Using PET-OMat-S in UPET 0.3.1, I looked for the pressure that brings the lattice parameter a of GeO2 (rutile) to 4.4251 Å, to within 0.0040 Å. I should say that runs are possible at 0, 2.5, 5, 7.5 and 10 GPa and at nothing in between.

The first run was at 0 GPa, with a result of 4.4908 Å.

Up to now the value is too high. It is known that pressure usually shortens the lattice parameters. Following that, the search moves on to 2.5 GPa, where the result is 4.4668 Å.

A straight line through the last two runs reaches the target at about 6.8 GPa. The nearest setting available is 7.5 GPa, which gave 4.4248 Å.

This result is close enough to 4.4251 Å, so no further runs are needed. The search took three runs in total.